Among 9 crystals of space group P-1, a crystal is sought with a formation energy of −0.6885 eV/atom, within a tolerance of 0.1000 eV/atom. The formation energy of each candidate is calculated in turn with PBEsol, using Quantum ESPRESSO 7.5.

Earlier calculations provide the volume per atom for every candidate, as given in the following table.

| candidate | volume per atom (Å³) |
|---|---|
| V2GaBiO8 | 11.5 |
| LaB2BrO4 | 13.9 |
| NaMnO2 | 10.7 |
| Mg2ZnCoF8 | 11.2 |
| YNbO4 | 12.2 |
| Hf2SiGeO8 | 10.3 |
| ZrHfTi2O8 | 11.4 |
| WMoO6 | 13.4 |
| WMo3 | 15.4 |

For crystals of space group P-1, earlier results suggest that a larger volume per atom usually accompanies a higher formation energy, and the candidates are chosen with this in mind.

The first candidate is Mg2ZnCoF8, for which the formation energy comes out as −2.7468 eV/atom.

Being too low, this value points to a crystal with a larger volume per atom. WMo3, with 15.4 Å³, is calculated next and gives −0.0060 eV/atom.

Drawing a straight line through the two most recent results, the target corresponds to a volume per atom of approximately 14.4 Å³. The closest remaining candidate is LaB2BrO4, at 13.9 Å³, which gives −2.7417 eV/atom.

The search concluded without a result after three runs. Taken together with the guiding criterion, the computed values indicate a volume per atom between 13.9 Å³ and 15.4 Å³ for the sought crystal, but no untried candidate lies within that range. Of the crystals studied, WMo3 came nearest, with −0.0060 eV/atom.